Question: which of 9 crystals that contain selenium has a band gap of 1.70 eV, within 0.07 eV? The band gap is calculated with AM05 in SIESTA, one candidate at a time.

We start from known values. Earlier calculations give the following formation energy for the candidates:

| candidate | formation energy (eV/atom) |
|---|---|
| TlBiSeS (C2/m) | -0.4605 |
| CdSnPb2Se4 (R3m) | -0.5338 |
| Rb2GaInSe4 (I-42m) | -0.9977 |
| InCuSeS (I2_12_12_1) | -0.4074 |
| TaInSe2 (P-6m2) | -0.6594 |
| Zn3Hg3TeSe2S3 (P31m) | -0.4663 |
| Zn3Te2Se (P-3m1) | -0.1996 |
| MgCd4HgSe6 (Cm) | -0.6293 |
| Pb2SeS (P-4m2) | -0.3595 |

Among crystals that contain selenium, earlier results link the two properties. When the formation energy is higher, the band gap is mostly smaller. The choice follows this.

InCuSeS is calculated first. It gives 0.00 eV. Too low. Next comes a crystal with a lower formation energy, Rb2GaInSe4 (-0.9977 eV/atom). Result: 1.95 eV. The result is above the target. So the next pick is TaInSe2, with a higher formation energy of -0.6594 eV/atom. It gives 0.00 eV. The search ends without a match. The results so far and the search rule place the wanted formation energy between -0.9977 eV/atom and -0.6594 eV/atom. No untried candidate has a formation energy in that range. The closest result was that of Rb2GaInSe4, at 1.95 eV.